To find the share of B replaced by C giving FeB4 (Pnnm) a lattice parameter c of 2.9057 Å (tolerance 0.0100 Å), a series of PBEsol calculations was run in VASP 6.6.1. Runs are limited to 0, 3.12, 6.25 and 12.5 %.

A first calculation at 0 % yields 2.9892 Å. Because the first run was made at an end setting and gave a value above the target, the search can continue on one side only. The next run uses 3.12 % and gives 2.9642 Å. A straight line through the last two points meets the target at about 10.4 %, so the next run is at 12.5 %, the nearest available setting. It gives 2.8651 Å. The linear estimate is 8.7 %. The next run is therefore at 6.25 %, and it gives 2.9343 Å. The target of 2.9057 Å falls between the results for 6.25 % and 12.5 %, which are neighbouring settings, but neither result is within the tolerance. No available setting meets the target. The nearest result is 2.9343 Å, from 6.25 %. A straight line between the two results gives 2.9057 Å at about 8.8 %.